At which biaxial strain in the (010) plane does the volume per atom of Mn5FeSn2 (Amm2) reach 14.261 Å³, within 0.040 Å³? We answer this with PBE calculations in the unnamed code. We can run calculations at -2.4, -1.2, 0, +1.2 and +2.4 %, and at no other settings.

A first calculation at 0 % yields 13.800 Å³. It is well established that stretching a crystal usually gives it more volume. With the current value too low, the sensible next choice is +1.2 %, and it yields 14.012 Å³. From a linear estimate based on the last two runs, the target lies at about +2.6 %. Running at +2.4 %, the nearest available setting, yields 14.244 Å³. This is close enough to the target of 14.261 Å³, within the tolerance, and the search ends after three runs.